The aim was a Fermi velocity of 6.86 ×10⁵ m/s for BaHg (CsCl type), within 0.02 ×10⁵ m/s, by varying the pressure. Calculations used AM05 in VASP 6.6.1. Only 0, 0.5, 1 and 1.5 GPa are available as settings for the runs.

At 0 GPa, the result is 6.73 ×10⁵ m/s.

The first run, at one end of the range of settings, gave a value below the target. All remaining settings lay on one side of it. We therefore ran 1 GPa next, which gave 6.91 ×10⁵ m/s.

A straight line through the last two runs reaches the target at about 0.72 GPa. The nearest available setting is 0.5 GPa, which gives 6.83 ×10⁵ m/s.

Neither 0.5 GPa nor 1 GPa gives a result within the tolerance, although the two settings are neighbours and the target of 6.86 ×10⁵ m/s lies between their results. The best result is 6.83 ×10⁵ m/s, for 0.5 GPa. A straight line through both results reaches the target at roughly 0.69 GPa.